# Finding the isotropic strain at which Ag (fcc) reaches a given shortest interatomic distance

We want to find the isotropic strain that brings the shortest interatomic distance of Ag (fcc) to 2.979 Å, with a tolerance of 0.004 Å, using r2SCAN calculations in the unnamed plane-wave code. Only the settings -0.55, 0, +2.32 and +2.64 % are open to calculation, so the search proceeds over this list alone.

A first calculation at 0 % yields 2.903 Å. So far the value is too low. Since stretching the lattice lengthens the bonds, the next setting should lie on the side that corrects this, and we therefore try +2.32 %, which gives 2.970 Å.

The straight line through the two latest runs meets the target at about +2.63 %. Taking the nearest available setting, +2.64 %, we find 2.979 Å. That is close enough to 2.979 Å to meet the tolerance, and the search is therefore finished.